Finding the pressure that gives CoSi2 (fluorite) a target mean nearest-neighbour distance

The mean nearest-neighbour distance of CoSi2 (fluorite) should come to 2.2836 Å, within 0.0008 Å. Runs with PBEsol in VASP search for the pressure that gives it. Settings are limited to 0, 1.5, 3 and 4.5 GPa.

Starting at 0 GPa gives 2.3005 Å. The value so far is too high. Since pressure usually brings the atoms closer together, the next run uses 3 GPa, which gives 2.2892 Å.

The linear estimate from the last two runs is about 4.5 GPa, so the next run is at 4.5 GPa, the nearest setting: 2.2838 Å. The result is within tolerance, which ends the search after three runs.